### Matching a wanted mean nearest-neighbour distance among crystals of space group P6_3/mmc

To find which of 9 crystals of space group P6_3/mmc reaches a mean nearest-neighbour distance of 2.44 Å, to within 0.03 Å, the candidates go through PET-MAD-S 1.6 calculations in UPET one at a time.

The mean atomic mass of every candidate is already known and listed below.

```
candidate	mean atomic mass (u)
Zr2As2S	72.87
NaBr	51.45
InSiPb	116.70
Cs2S	99.29
YN	51.46
Al5Rh2	48.68
Hf2CS	100.26
Zr2RuSi	77.90
VBe2	22.99
```

The search is guided by earlier results for crystals of space group P6_3/mmc, in which a higher mean atomic mass usually came with a larger mean nearest-neighbour distance.

The first candidate is Cs2S, with a mean nearest-neighbour distance of 3.54 Å. The result is too high. Aiming lower, we pick a candidate with a lower mean atomic mass, namely VBe2 with 22.99 u, and obtain 2.27 Å. The value is below the target, so the next choice is Al5Rh2, with a higher mean atomic mass of 48.68 u, and it gives 2.46 Å. This is the crystal the search was looking for, found after three runs.